# Biaxial strain in the (11-20) plane needed for the target band gap of Al2GaP3 (P3m1)

At which biaxial strain in the (11-20) plane does the band gap of Al2GaP3 (P3m1) come to 1.366 eV, within 0.010 eV? We answer this with PBE calculations in GPAW 26.7.0. Relaxation of the structures was done earlier, with PBEsol. Calculations can be run at -1.5, -1, -0.5 and 0 % and at no other settings.

The first result, at 0 %, is 1.570 eV. Since the first run, at an extreme setting, came out too high, settings on only one side are left. Next: −0.5 %, giving 1.517 eV. A straight line through the last two runs reaches the target at about −1.92 %. The nearest available setting, −1.5 %, gives 1.361 eV. That lies within tolerance of the target of 1.366 eV. The search ends after three runs.